Among 14 crystals of space group Cc, one with a band gap of 2.259 eV ± 0.200 eV is to be found. r2SCAN calculations in VASP 6.6.1 are made for one candidate at a time. The calculations were done on structures that had previously been relaxed with PBEsol. The candidates are listed with their known mean atomic mass.

\begin{tabular}{lr}
\hline
candidate & mean atomic mass (u) \\
\hline
PtGeO3 & 63 \\
HfSi2N4 & 42 \\
LiAsSe2 & 60 \\
Zn4SnS6 & 52 \\
Ge2N2O & 38 \\
Mg2SiGeO6 & 25 \\
Si5GeSb8 & 85 \\
Si3Ge3N8 & 30 \\
Si2GeN4 & 26 \\
BaAsBr & 97 \\
TiMoN2 & 43 \\
RbAlPBr & 56 \\
AlIn3S4 & 62 \\
Ag2PbTe3 & 134 \\
\hline
\end{tabular}

The candidates were chosen with the help of a trend seen in earlier results for crystals of space group Cc: where the mean atomic mass is higher, the band gap is mostly smaller.

For AlIn3S4, the first candidate, a band gap of 1.690 eV is calculated.

With the result below the target, Zn4SnS6 is calculated next, as its mean atomic mass of 52 u is lower. This yields 1.709 eV.

Too low a value is found, so the search moves to a lower mean atomic mass. For HfSi2N4, with 42 u, 2.345 eV is obtained.

This crystal is therefore the one that was sought, and the search ends after three runs.